One of 12 lead-doped crystals is wanted whose substitution energy is 4.284 eV within 0.200 eV. The substitution energy comes from PBE runs in VASP, one crystal per run. For every candidate, the distance to the site's neighbours is already available from previous calculations and is listed below.

```
candidate,crystal structure,defect,mean distance to neighbours (Å)
NaAu2,cubic Laves,"Pb-doped, cell of 24 atoms",3.357
Zr2Rh2BiSb,R3m,"Pb-doped, cell of 24 atoms",2.806
Ta3Sb,Pm-3n,"Pb-doped, cell of 32 atoms",2.996
Ti2InFe4As,R-3m,"Pb-doped, cell of 32 atoms",2.798
Na3InO2,Pmmm,"Pb-doped, cell of 24 atoms",2.443
Mg2ScGa3O8,Cm,"Pb-doped, cell of 28 atoms",2.217
NaBiTe2,R-3m,"Pb-doped, cell of 28 atoms",3.240
GaN,zinc blende,"Pb-doped, cell of 32 atoms",2.252
InBN2,P-4m2,"Pb-doped, cell of 32 atoms",2.259
Ti2AlN,P6_3/mmc,"Pb-doped, cell of 32 atoms",2.954
ScFeBi2O6,R3,"Pb-doped, cell of 30 atoms",2.567
Al2Ga3N5,I-4m2,"Pb-doped, cell of 50 atoms",2.255
```

Earlier results for lead-doped crystals show that those with a larger distance to the site's neighbours mostly have a lower substitution energy. This guides the choice of candidates.

First run: Pb-doped Ti2InFe4As, giving 1.206 eV. Below the target. Next is Pb-doped Mg2ScGa3O8, whose distance to the site's neighbours is smaller at 2.217 Å, with a result of 4.384 eV. That is the crystal sought. Search complete after two runs.